We search 10 crystals of space group P4/mmm for a formation energy of -1.73 eV/atom, within 0.06 eV/atom, calculating one candidate after another with r2SCAN in the unnamed code. Earlier calculations give the mean nearest-neighbour distance of each candidate. The table below lists them.

| candidate | mean nearest-neighbour distance (Å) |
|---|---|
| CaCuSe2 | 2.59 |
| Pd2SiGe | 2.62 |
| YInN2 | 2.39 |
| NbPb2BiO6 | 2.23 |
| Ti6AlGaC2 | 2.25 |
| Ti3NbN4 | 2.11 |
| KScZr2O6 | 2.18 |
| La2MgInAg4 | 3.12 |
| HfTi3C4 | 2.15 |
| NaFeBr4 | 2.74 |

The choice follows a trend seen for crystals of space group P4/mmm. Earlier results show that a larger mean nearest-neighbour distance mostly comes with a higher formation energy.

First up is YInN2, which gives -0.91 eV/atom. Since that is too high, we choose Ti3NbN4, with a smaller mean nearest-neighbour distance of 2.11 Å, and obtain -1.73 eV/atom. Ti3NbN4 gives -1.73 eV/atom, close enough to -1.73 eV/atom, and we stop after two runs.